Calculations with r2SCAN+D3(BJ) in VASP are used to find the biaxial strain in the (100) plane at which the volume per atom of Cd3Br4Cl2 (P-1) comes to 26.9 Å³, allowing a deviation of 0.1 Å³. It should be understood that results can be obtained solely at -3.6, -2.4, -1.2 and 0 %.

A first calculation at 0 % yields 27.7 Å³.

The next run uses -2.4 % and gives 26.9 Å³. This setting was chosen because the value so far was too high, and stretching a crystal usually gives it more volume.

The deviation from the target is within the tolerance, and the search ends here.